**Finding a target work function among films with (10-10) faces that contain silicon**

We look for a work function of 4.730 eV, within 0.040 eV, among 11 films with (10-10) faces that contain silicon. Each candidate is calculated in turn with PBE in the unnamed plane-wave code.

The mean nearest-neighbour distance of each candidate is known from earlier calculations:

| candidate | crystal structure | film | mean nearest-neighbour distance (Å) |
|---|---|---|---|
| NiPdSi(10-10) | P-62m | 10.7 Å | 2.3522 |
| Ni3W2Si(10-10) | P6_3/mmc | 4.1 Å | 2.3609 |
| SiGe2Pb3C6(10-10) | P31m | 10.4 Å | 2.0001 |
| NbReSi(10-10) | P-62m | 11.9 Å | 2.5248 |
| TiReSi(10-10) | P-62m | 19.7 Å | 2.5056 |
| SiSnC2(10-10) | P6_3mc | 14.5 Å | 1.9445 |
| Ta3Nb3Si2C4(10-10) | – | 8 Å, Si at the surface | 2.2799 |
| TiCoSi(10-10) | P-62m | 10.4 Å | 2.4119 |
| PdPtSi(10-10) | P-62m | 11.2 Å | 2.4297 |
| Co2NiSi6(10-10) | P-3m1 | 13.2 Å | 2.2926 |
| Zr3VRu3Si2(10-10) | P-62m | 17.2 Å | 2.5954 |

The choice is guided by a trend seen earlier for films with (10-10) faces that contain silicon. Those with a larger mean nearest-neighbour distance mostly show a smaller work function.

Candidate 1 is Ta3Nb3Si2C4(10-10). The calculation gives 4.947 eV. That is above the target, so the next candidate has a larger mean nearest-neighbour distance: Ni3W2Si(10-10), at 2.3609 Å. It gives 4.505 eV. The linear estimate from the last two results is a mean nearest-neighbour distance of about 2.3197 Å. The closest remaining candidate is Co2NiSi6(10-10) (2.2926 Å). It gives 4.865 eV. Through the last two results a straight line suggests a mean nearest-neighbour distance near 2.3182 Å. NiPdSi(10-10), at 2.3522 Å, is the nearest of the remaining candidates and gives 4.713 eV. Since this lies within the tolerance, the search ends with this crystal.